12 crystals of three elements are candidates. Target effective hole mass: 0.335 mₑ, within 0.030 mₑ. Each is calculated in turn with PBEsol in FLEUR MaX-R8.1. Relaxation of the structures was done earlier, with r2SCAN. The table gives the band gap of each candidate, taken from earlier calculations.

```
candidate     structure  band gap (eV)
ScAlO3             C2/c            4.0
Li9SbAs2           Immm            0.9
Mg5Zn2O7           C2/m            3.0
Ga3In2P5            R3m            0.7
NaAgCl2          P4/mmm            1.2
RbMgSb           P4/nmm            1.1
Al3GaOs2             C2            0.4
BaSr2O3            Cmcm            2.7
ZrAlAu     half-Heusler            0.5
Ca3SeS2           P-3m1            2.0
CsMgSb           P4/nmm            0.8
SrMgSe2          P4/mmm            0.8
```

For crystals of three elements, earlier results link a larger band gap mostly to a larger effective hole mass, which guides the next choice. Run 1 is NaAgCl2, with effective hole mass at 0.675 mₑ. The result is too high, so ZrAlAu follows, its band gap smaller at 0.5 eV. Result 0.250 mₑ. The last two results, joined by a straight line, reach the target at a band gap of approximately 0.6 eV. The next candidate is therefore Ga3In2P5 (0.7 eV), giving 0.196 mₑ. The result for Ga3In2P5 goes the wrong way. Band gap does not decide everything. Search goes on. Since the result is below the target, the next candidate was Li9SbAs2, with a larger band gap of 0.9 eV. This gave 0.321 mₑ. This is the crystal sought, found after four runs.